Calculations with PBEsol in VASP are used to find the pressure at which the minimum optical phonon frequency of GaAlP2 (R3m) equals 77.58 cm⁻¹ within 0.60 cm⁻¹. The choice is limited to 0, 1.5, 3 and 6 GPa, since calculations are possible at these settings and at no others.

A first run at 0 GPa yields 89.46 cm⁻¹. The opening run, at the extreme setting, gave a value above the target. That leaves settings on a single side, and 1.5 GPa came next, with a result of 86.12 cm⁻¹.

The last two runs, joined by a straight line, point to about 5.3 GPa. At 6 GPa, the nearest available setting, the result is 77.32 cm⁻¹. Since the result is within the tolerance, the search ends.

For reference, the runs described so far are listed below in the order of their execution.

| pressure (GPa) | min. optical phonon at Γ (cm⁻¹) |
|---|---|
| 0 | 89.46 |
| 1.5 | 86.12 |
| 6 | 77.32 |